Pressure and the elastic constant C13 of BP (wurtzite)

We seek the pressure that brings the elastic constant C13 of BP (wurtzite) to 60 GPa, within 2 GPa, using PET-OMAD-S calculations in UPET 0.3.1. Restriction: the setting is limited to 0, 4, 8 and 16 GPa.

First result, at 0 GPa, is 42 GPa. Since the first run already sat at an end of the range and came out too low, every remaining candidate lies on one side of it. Next: 4 GPa. Result: 60 GPa. The result lies within the tolerance around the target 60 GPa. The search stops after two runs.